This search covers 11 crystals of space group F-43m. The aim is a formation energy of -0.36 eV/atom, with a tolerance of 0.07 eV/atom, and the formation energy is computed with PBE+U in VASP 6.6.1 for one candidate at a time. Below is the mean atomic mass of each candidate, which is available before any of the new calculations.

```
candidate   mean atomic mass (u)
Gd4MgRh                      126
NiAg4F7                       52
CoNi5O8                       34
Ni6SbAsO12                    37
Mn4FeCoO8                     33
Eu4TlIr                      167
Gd4IrSn                      157
Tl4FeF7                       84
CrNi4GeO8                     35
TiNi4SiO8                     31
ZnNi5O8                       35
```

We let earlier results guide the search. For crystals of space group F-43m, those with a higher mean atomic mass have mostly shown a higher formation energy.

A first run for CrNi4GeO8 yields -1.61 eV/atom. Since the value is too low, we picked Gd4MgRh, which has a higher mean atomic mass of 126 u. The result is -0.34 eV/atom. This crystal is the one we were looking for, so the search stops here.